Using VASP at the r2SCAN+rVV10 level, we search for the biaxial strain in its plane that brings the band gap of WSe2 (single layer) to 1.756 eV within 0.010 eV. We considered exclusively the values -0.5, 0, +0.5 and +1 %.

The first run, at 0 %, gives 1.688 eV. This is too low, and one run does not indicate the direction, so a second run at +1 % follows. It gives 1.561 eV.

Following a straight line through the latest pair of runs points to roughly -0.54 %. The calculation at -0.5 % returns 1.756 eV. This value is within the tolerance, and the search stops here after three runs.